A target longitudinal speed of sound among crystals of space group Cm

We look for a crystal among 12 crystals of space group Cm whose longitudinal speed of sound is 3.2 km/s, to within 0.2 km/s. Candidates are calculated one by one with SevenNet-l3i5 in SevenNet. The mean nearest-neighbour distance of each candidate is known from earlier calculations and is listed below.

```
candidate,mean nearest-neighbour distance (Å)
Ga2In3Sb3As2,2.65
In2SiSnO7,1.85
LaScTaNbO8,1.99
TaNbAl2O8,1.88
Ca2MgCd2HgO6,2.20
ZrTi2NbSi8,2.52
ZrSnPb2O6,2.13
AlGa2InS6,2.32
Al5GaPN5,1.95
AlIn4Sb5,2.80
Sc2ZrSiO7,1.85
ScAlGa2N4,2.08
```

The choice is guided by what earlier results show for crystals of space group Cm: where the mean nearest-neighbour distance is larger, the longitudinal speed of sound is mostly lower.

1. Starting with AlGa2InS6, we obtain 3.7 km/s.
2. The result lies above the target, so the search moves to a larger mean nearest-neighbour distance. ZrTi2NbSi8, at 2.52 Å, gives 7.3 km/s.
3. The result for ZrTi2NbSi8 moved away from the target, against the rule of thumb, so the mean nearest-neighbour distance is not all that counts. The search continues. Since the result exceeds the target, the next choice is AlIn4Sb5, whose mean nearest-neighbour distance of 2.80 Å is larger. It yields 3.3 km/s.

This crystal meets the target of 3.2 km/s, and the search stops after three runs.